Finding the strain along [100] under uniaxial stress at which Sn2TeSe (Pmn2_1) reaches a target minimum direct gap

Using r2SCAN in VASP 6.6.1, we search for the strain along [100] under uniaxial stress at which the minimum direct gap of Sn2TeSe (Pmn2_1) equals 0.87 eV to within 0.01 eV. The crystal structures used here had been relaxed beforehand with r2SCAN+rVV10. Here the choice is limited: a run can be performed at 0, +0.8, +1.6 and +2.4 %, and at no other setting.

Our first run is made at 0 % and returns 0.99 eV. A value that is too high at an end of the range tells us which way to go, since settings exist on one side only. The next step is +0.8 %, and this run gives 0.95 eV.

A straight line through the last two runs reaches the target at about +2.40 %. The nearest available setting is +2.4 %, which gives 0.87 eV. Since this is within the tolerance of the target, the search ends at this point.